This section looks for the pressure at which Li4MgGeO4 (C2/m) has a mean nearest-neighbour distance of 1.9575 Å. A deviation of 0.0010 Å is allowed. The calculations use PET-OMat-S in UPET. We were limited to runs at 0, 2.5, 5 and 7.5 GPa.

The first calculation is at 0 GPa. The result is 1.9844 Å. So far the result is too high. Since pressure usually brings the atoms closer together, the next setting should be 5 GPa. The run with 5 GPa gives 1.9664 Å.

The last two runs define a straight line. This line reaches the target at roughly 7.5 GPa. The run at the nearest setting, 7.5 GPa, gives 1.9581 Å. This result is within the tolerance of the target. The search ends here.